This entry searches 12 crystals of space group Pm for a formation energy of −0.61 eV/atom within 0.06 eV/atom, calculating one candidate at a time by PBEsol in VASP.

I list the mean nearest-neighbour distance of each candidate as found in earlier calculations.

| candidate | mean nearest-neighbour distance (Å) |
|---|---|
| Pt4RuMoSi6 | 2.43 |
| Hg4SeS3 | 2.56 |
| MgZn2CuO4 | 1.95 |
| CoCu4Ag | 2.51 |
| MgHg3S4 | 2.50 |
| Al4Ga3InN8 | 1.92 |
| HfVNiPt5Si8 | 2.41 |
| Cd3Ag5 | 2.86 |
| ZrHfNb2O8 | 2.07 |
| Al2GaInSe6 | 2.40 |
| Zr2HfTiSi4 | 2.55 |
| Ga2In2SbAs3 | 2.52 |

Among crystals of space group Pm, a larger mean nearest-neighbour distance has mostly gone with a higher formation energy in earlier results. I let this guide which candidate to try. A first calculation, for MgZn2CuO4, gives a formation energy of −1.50 eV/atom. The result stays under the target, so the next candidate should have a larger mean nearest-neighbour distance. For Al2GaInSe6, with 2.40 Å, I get −0.63 eV/atom. So Al2GaInSe6 is the answer, with −0.63 eV/atom, found in two runs.